We search 12 crystals that contain zirconium for a formation energy of −1.494 eV/atom within 0.100 eV/atom. The formation energy of each candidate is calculated separately with PBEsol in Quantum ESPRESSO 7.5.

The mean nearest-neighbour distance of each candidate is known from earlier calculations. The values are listed below.

```
candidate             structure  mean nearest-neighbour distance (Å)
NaLaZr2O6                 Fm-3m                                 2.22
Ba3Zr2Nb2O12               R-3m                                 2.15
Zr3Hf3O2                   P321                                 2.24
ZrHfS4                   P2_1/c                                 2.50
ZrTiV4Si12                   P2                                 2.49
ZrPd2Si2                 I4/mmm                                 2.47
ZrHfTi2Si6Ge2                C2                                 2.60
BaMgZrTiO6                F-43m                                 2.14
Zr2TaC2N                   P3m1                                 2.25
ZrCO4                  I4_1/amd                                 1.52
ZrInNi2                P6_3/mmc                                 2.57
BaZrO3         cubic perovskite                                 2.27
```

Earlier results are available for crystals that contain zirconium. They show that the formation energy mostly rises with the mean nearest-neighbour distance, so a larger mean nearest-neighbour distance points to a higher formation energy. This guides the selection.

The first calculation, for BaMgZrTiO6, gives −2.933 eV/atom.

The result is below the target. A larger mean nearest-neighbour distance is chosen next: ZrHfS4, with 2.50 Å, which gives −1.511 eV/atom.

The result agrees with the target of −1.494 eV/atom within the tolerance. This crystal is the one looked for.